I looked for a band gap of 1.69 eV, within 0.07 eV, among 10 crystals of space group I4/mmm that contain nitrogen. Each candidate was calculated in turn, using HSE06 in the unnamed code. All crystal structures come from an earlier relaxation with PBE. For guidance I used the mean atomic mass, which is known for all of them:

| candidate | mean atomic mass (u) |
|---|---|
| Nb4VN5 | 49.26 |
| TaNb4N5 | 62.26 |
| Sc3In2N5 | 43.45 |
| Sc3Ga2N5 | 34.43 |
| Fe14CoNiN4 | 47.77 |
| Sc4AlN5 | 27.68 |
| YSc2GaN4 | 38.07 |
| YAl2GaN4 | 33.58 |
| Sc3GaN4 | 32.58 |
| YAlIn2N4 | 50.19 |

Earlier results for crystals of space group I4/mmm that contain nitrogen show that those with a higher mean atomic mass mostly have a smaller band gap. I used that to pick the next candidate.

I started with TaNb4N5, which gave 0.00 eV.

The result was below the target. So I went to a lower mean atomic mass and chose Sc3In2N5 (43.45 u). That gave 1.38 eV.

Drawing a straight line through the last two points gives a mean atomic mass of roughly 39.22 u. YSc2GaN4, at 38.07 u, is the nearest one left. It gave 1.58 eV.

A straight line through the last two results puts the target at a mean atomic mass of about 35.11 u. Of those left, Sc3Ga2N5 comes nearest, at 34.43 u. It gave 1.56 eV.

Sc3Ga2N5 went the wrong way, despite the rule of thumb. Mean atomic mass clearly isn't the whole story. The search continued. Being below the target, the result points toward a lower mean atomic mass, so we calculate Sc3GaN4 (32.58 u) and find 1.66 eV.

That matches 1.69 eV within the tolerance. This is the one. It took five runs.